# Picking a candidate from films with (001) faces with a given minimum direct gap

The question is which of 12 films with (001) faces has a minimum direct gap of 3.707 eV, within 0.100 eV. The minimum direct gap is calculated with PBEsol in VASP 6.6.1, one candidate at a time. The mean nearest-neighbour distance of every candidate is available from previous calculations, listed below.

| candidate | crystal structure | film | mean nearest-neighbour distance (Å) |
|---|---|---|---|
| AlSiP3(001) | Pnma | 12.1 Å | 2.245 |
| YAsO4(001) | I4_1/a | 11.1 Å | 1.813 |
| Pb2P2S7(001) | C2 | 21.8 Å | 2.170 |
| KHgSe(001) | C2/m | 14.5 Å | 2.926 |
| InSe(001) | Pnnm | 6.2 Å | 2.564 |
| RbLiF2(001) | C2/c | 11.6 Å | 2.045 |
| TiO2(001) | rutile | 7.4 Å | 1.866 |
| Ir2SbAsS2(001) | P2_1 | 5.9 Å | 2.351 |
| ZrSiO4(001) | – | 8 Å, O at the surface | 1.737 |
| Zn3Cd2F10(001) | – | 8 Å, Cd at the surface | 2.013 |
| CaTiO3(001) | Pnma | 10.7 Å | 1.950 |
| BaCuO2(001) | Cmcm | 4.0 Å | 2.007 |

What helps in picking candidates is that, for films with (001) faces, earlier results mostly pair a larger mean nearest-neighbour distance with a smaller minimum direct gap. Starting with BaCuO2(001), the result is 0.568 eV. The result is below the target, so I moved to a crystal with a smaller mean nearest-neighbour distance, namely YAsO4(001) (1.813 Å). That gives 3.701 eV. So this crystal is the one, found after two runs.